**Finding the share of Ga replaced by In that gives GaP (zinc blende) the wanted mean nearest-neighbour distance**

We want to find the share of Ga replaced by In that brings the mean nearest-neighbour distance of GaP (zinc blende) to 2.48 Å, within 0.02 Å. The mean nearest-neighbour distance is calculated with PBEsol, using Quantum ESPRESSO 7.5. The available settings are limited to 0, 25, 50, 75 and 100 %, and no runs are possible between or beyond them.

The search begins at 25 %. The result is 2.39 Å. The value is below the target. With only one run it is not yet clear which direction raises it, so the next run is at 75 %, which gives 2.44 Å. Going the same way, further than before, the run at 100 % gives 2.54 Å. Since 75 % and 100 % are adjacent settings and their results enclose 2.48 Å without meeting the tolerance, no setting satisfies the search. The nearest result, 2.44 Å, belongs to 75 %. Linear interpolation between the two results suggests about 85 % for 2.48 Å.